# Dependence of the lattice parameter a of GaB3N4 (Imm2) on pressure

The pressure at which the lattice parameter a of GaB3N4 (Imm2) reaches 2.633 Å, within 0.001 Å, is determined from rev-vdW-DF2 calculations performed with VASP. Calculations were restricted to 0, 2, 4, 6 and 8 GPa.

An initial run at 0 GPa yields 2.657 Å. Because pressure usually shortens the lattice parameters and the current value was too high, 4 GPa was chosen for the next run, giving 2.644 Å. A straight line through the last two runs reaches the target at about 7.4 GPa. The nearest available setting, 8 GPa, gives 2.633 Å. This result is within the tolerance, so the search was concluded.